Calculations with PBE in VASP were used to determine the strain along [0001] under uniaxial stress for which Si3N4 (P31c) reaches a uniaxial stress of 5.0 GPa, within 0.9 GPa. The available runs are restricted to -2.4, -1.2, +1.2 and +2.4 %, and intermediate settings were not computed.

The first run, at −2.4 %, gives −9.5 GPa. It is known that more stretching needs more tensile stress. As the value so far is too low, the search turned to −1.2 %, where the result was −4.7 GPa. By a linear estimate from the last two results the target lies near +1.2 %, so the next run was at +1.2 %, the closest available, giving 4.5 GPa. This is within the tolerance, which ends the search after three runs.